A screen of crystals of four elements for a chosen effective hole mass

The task is to find, among 15 crystals of four elements, a crystal with an effective hole mass of 0.89 mₑ, within 0.09 mₑ. Each candidate is calculated in turn with rVV10 in the unnamed code. The table below lists the band gap for every candidate, taken from earlier calculations.

| candidate | structure | band gap (eV) |
|---|---|---|
| Cr2SiGeS6 | R3 | 0.6 |
| GaB3P2N2 | Pmm2 | 0.6 |
| Ga2GeSb2S7 | P3m1 | 0.4 |
| Pd2SiGeS6 | Cm | 1.0 |
| GeBi3SbTe7 | P3m1 | 0.3 |
| Ga4Te2SeS | Cm | 0.3 |
| ScGaBN3 | Amm2 | 0.9 |
| Ge7SnSe7S | Pm | 0.7 |
| La2SeCl2F2 | R-3m | 2.5 |
| Pt2Sn2Se5S3 | Pm | 0.4 |
| Al4Si4TeS3 | Pm | 1.3 |
| H4CSN2 | P-42_1m | 3.5 |
| H2C4NO | P2_1/c | 3.0 |
| PtSn2Se3S3 | Cm | 0.5 |
| ScPbPBr2 | P-6m2 | 1.0 |

We let earlier results for crystals of four elements guide the choice. In those, the ones with a larger band gap mostly have a larger effective hole mass.

We start with Al4Si4TeS3, whose effective hole mass comes out as 0.46 mₑ. The value falls short, so we look for a larger band gap. La2SeCl2F2 has 2.5 eV and gives 0.98 mₑ. With this result within the tolerance, we have found our crystal after two runs in total.